Target: a volume per atom of 11.08 Å³ for YTaO4 (P-4m2), within 0.03 Å³, reached by adjusting the pressure. Method: PBEsol, in SIESTA. Within this protocol, a run can be made at each of 0, 2.5, 5, 7.5 and 10 GPa, and at no setting outside this list.

Starting at 7.5 GPa, the result is 10.85 Å³.
So far the result is too low. It is known that pressure lowers the volume per atom. The search therefore continues with 5 GPa, and the calculation returns 10.98 Å³.
Assuming a straight-line dependence through the last two runs, the target would be met at about 3.1 GPa. At 2.5 GPa, the nearest available setting, the result is 11.10 Å³.
With this the target of 11.08 Å³ is met within the tolerance, and the search is complete.